The question was which biaxial strain in the (10-10) plane gave ScInN2 (R-3m) a minimum direct gap of 2.20 eV, within 0.03 eV. It was answered with calculations using LDA in Quantum ESPRESSO. Before these calculations, the structures had been relaxed with PBEsol. Runs were possible only at the following settings: 0, +1, +2 and +3 %.

The first run, at +3 %, gave 2.04 eV. A value that was too low came from the first run, which had used the setting at the end of the range. The search therefore continued with +1 % on the only side left, and this run gave 2.41 eV.

The last two runs, joined by a straight line, pointed to about +2.1 %. At +2 %, the closest available setting, the result was 2.22 eV. This met the tolerance, and no further runs were needed. In total, three runs were made.